## Matching a target minimum direct gap within crystals that contain aluminium

I search 12 crystals that contain aluminium for a minimum direct gap of 1.0 eV, within 0.1 eV, calculating each candidate in turn with LDA in Quantum ESPRESSO. The crystal structures used here had been relaxed beforehand with PBE+D3(BJ). The candidates and their known mean atomic mass are as follows.

| candidate | mean atomic mass (u) |
|---|---|
| AlGaIn4Se3S3 (Cm) | 74 |
| Al2TeSe (P-6m2) | 65 |
| AlB5N6 (P-6m2) | 14 |
| Al4Se3S (P3m1) | 47 |
| AlBN2 (P3m1) | 16 |
| AlB7N8 (Cm) | 13 |
| AlB3N4 (Pmm2) | 14 |
| AlB7As8 (Imm2) | 44 |
| AlBN2 (R3) | 16 |
| InAlN2 (P3m1) | 42 |
| Al2PN (P-6m2) | 25 |
| AlB5N6 (P-62m) | 14 |

For crystals that contain aluminium, earlier results link a higher mean atomic mass to a lower value of minimum direct gap in most cases. I pick candidates with this in mind.

First I calculate AlB7N8 and get 1.9 eV.

Above the target. A crystal with a higher mean atomic mass comes next, InAlN2 with 42 u, giving 1.1 eV.

With this crystal the search is complete after two runs.